### Identifying a crystal with a specified surface energy among films with (11-20) faces that contain ruthenium

Among 10 films with (11-20) faces that contain ruthenium, we searched for one with a surface energy of 2.610 J/m² to within 0.060 J/m². Each candidate was calculated in turn with PET-OMat-S as implemented in UPET.

For each candidate, the mean nearest-neighbour distance has been calculated previously. The values are collected below.

```
candidate         crystal structure   film  mean nearest-neighbour distance (Å)
CoCu2Ru(11-20)                 P3m1  5.1 Å                                 2.44
IrRu(11-20)                 WC type  6.8 Å                                 2.60
Al6CoNiRu(11-20)               P3m1  6.0 Å                                 2.42
RuMoN2(11-20)              P6_3/mmc  4.3 Å                                 2.04
NaRuO2(11-20)                  R-3m  4.7 Å                                 2.07
Co3Ni2Ru(11-20)                P3m1  3.8 Å                                 2.37
Al4CuRu(11-20)                 R-3m  8.2 Å                                 2.47
IrRuSi4(11-20)                 R-3m  7.7 Å                                 2.41
Ru2N(11-20)                    R-3m  5.4 Å                                 1.89
PdRuSi4(11-20)                 R-3m  8.1 Å                                 2.43
```

In earlier results for films with (11-20) faces that contain ruthenium, crystals whose mean nearest-neighbour distance is larger mostly have a higher surface energy. We rely on this trend when selecting candidates.

IrRuSi4(11-20) was calculated first and gave a surface energy of 1.272 J/m². With the result below the target, we turned to IrRu(11-20), whose mean nearest-neighbour distance of 2.60 Å is larger. It yielded 3.074 J/m². A straight line through the last two results puts the target at a mean nearest-neighbour distance of about 2.55 Å. Of the remaining candidates, Al4CuRu(11-20) comes nearest, at 2.47 Å, and it gave 1.310 J/m². After three runs, no candidate met the search criterion. The values obtained, together with the selection rule, place the mean nearest-neighbour distance of the sought crystal between 2.47 Å and 2.60 Å. No remaining untested crystal has a mean nearest-neighbour distance in that range. The nearest value, 3.074 J/m², was obtained for IrRu(11-20).